# Finding a target elastic constant C13 within crystals that contain gallium

Which of 11 crystals that contain gallium has an elastic constant C13 of 118.07 GPa, within 2.00 GPa? Candidates are calculated one by one with MACE-MPA-0 in MACE 0.3.16.

The mean nearest-neighbour distance of every candidate is known from earlier calculations and listed below.

| candidate | structure | mean nearest-neighbour distance (Å) |
|---|---|---|
| VGaC2 | R3m | 1.92 |
| Al3GaO6 | R3 | 1.88 |
| Ga5AsP4 | R3m | 2.39 |
| GaAu2Sn2Sb | P-4m2 | 2.88 |
| Ga4InSb4P | I-4 | 2.56 |
| Li4GaIn2As | R-3m | 2.77 |
| Ga2CuPS2 | I-4m2 | 2.34 |
| Al2Ga3InN6 | P3m1 | 1.95 |
| Al2Ga2CoAu | R-3m | 2.42 |
| AlGaS3 | R-3 | 2.39 |
| GaIn3Cd2O8 | R-3m | 2.13 |

For crystals that contain gallium, a larger mean nearest-neighbour distance has mostly come with a lower elastic constant C13 in earlier results, and the choice uses this.

The first candidate is Ga5AsP4. Its elastic constant C13 comes out as 44.58 GPa. The last result is below the target, so the search moves to a smaller mean nearest-neighbour distance. Al3GaO6, with 1.88 Å, gives 117.74 GPa. Done in two runs: this crystal is the one that was looked for.